Below, the strain along [110] under uniaxial stress is varied for TiNbRu2 (P4/mmm) until its mean nearest-neighbour distance lies within 0.0020 Å of 2.6384 Å. The calculations were done in VASP 6.6.1 with PBEsol. Keep in mind that runs exist for -2.25, -1.5, -0.75 and 0 % only.

The first run, at -1.5 %, gives 2.6288 Å. At this point the result is too low. It is known that stretching a crystal usually moves its atoms apart. The search therefore continues with -0.75 %, and the value becomes 2.6395 Å. Since this is within the tolerance, the search is complete. An interpolation between the runs suggests that exactly 2.6384 Å corresponds to about -0.827 %.